### Reaching a wanted in-plane stress in TiSiGe (Fdd2): a scan of the biaxial strain in the (001) plane

Using PBEsol in VASP, we search for the biaxial strain in the (001) plane that gives TiSiGe (Fdd2) an in-plane stress of 5.928 GPa, within 0.700 GPa. At settings other than -1.6, -0.8, +0.8 and +1.6 %, no runs could be done.

The search begins at −1.6 %, and the result there is −7.182 GPa. Up to this point the value was too low. It is known that more stretching needs more tensile stress, so the search moved to −0.8 % and obtained −3.452 GPa. The last step went the right way but not far enough, so the next run is at +0.8 %, further on. It gives 3.169 GPa. From a straight line through the last two runs, the target should be reached near +1.47 %. The run at +1.6 %, the nearest available setting, gives 6.064 GPa. This is within the tolerance, so the search ended after four runs.